## Finding the biaxial strain in the (001) plane that gives SnPb2TeS2 (Immm) a wanted density

Here we search for the biaxial strain in the (001) plane that gives SnPb2TeS2 (Immm) a density of 7.60 g/cm³, within 0.02 g/cm³, using LDA in CP2K. Only the settings -4.5, -3, -1.5 and 0 % are available for runs.

A first run at −3 % gives 7.90 g/cm³. The value is too high. Since stretching a crystal usually lowers its density, the next setting to try is 0 %, which gives 7.60 g/cm³. That meets the target: 0 % gives 7.60 g/cm³, after two runs.